For CdAuP3 (C2/m), we search for the biaxial strain in the (010) plane that gives a mean nearest-neighbour distance of 2.3200 Å, within 0.0008 Å, using SevenNet-0 as implemented in SevenNet 0.13.0. We compute this quantity only at -3, -2, -1 and 0 %.

The first run, at 0 %, gives 2.3281 Å.

So far the value is too high. The known trend that stretching a crystal usually moves its atoms apart points toward -2 %, and the run there produces 2.3195 Å.

With this value inside the tolerance around the target of 2.3200 Å, the search concludes.

By interpolation between the runs, the exact target of 2.3200 Å corresponds to about -1.88 %.